Among 12 crystals of space group Pm, we want the one whose band gap lies within 0.1 eV of 0.4 eV. We calculate the band gap for one candidate at a time with RPBE, using SIESTA 5.4.2. Structural relaxation was done separately, with PBEsol, ahead of the calculations reported here.

The mean atomic mass is already known for every candidate and is listed below.

```
candidate      mean atomic mass (u)
ScZrHf2Si2Ge2                  86.8
Al6Sb3As2P                     59.0
LuY3S3O3                       58.6
YAl2GaO6                       30.9
AlGa2BP4                       37.6
Mo2Sn2N5F5                     42.5
ScAl2GaO6                      26.5
In6Sb3As2P                    102.9
Ga6Sb3As2P                     80.4
Ni3Cu3Sn2                      75.5
Al4Ga4Sb3As5                   70.4
In2AsP                         83.9
```

For crystals of space group Pm, previous results indicate that the band gap mostly falls as the mean atomic mass rises: a higher mean atomic mass tends to mean a smaller band gap. The choice of candidate follows this trend. Run 1: Ga6Sb3As2P, giving 0.0 eV. Too low. We move to a crystal with a lower mean atomic mass, namely Al4Ga4Sb3As5 (70.4 u), which gives 0.4 eV. That result is within the tolerance, so this crystal is the one sought.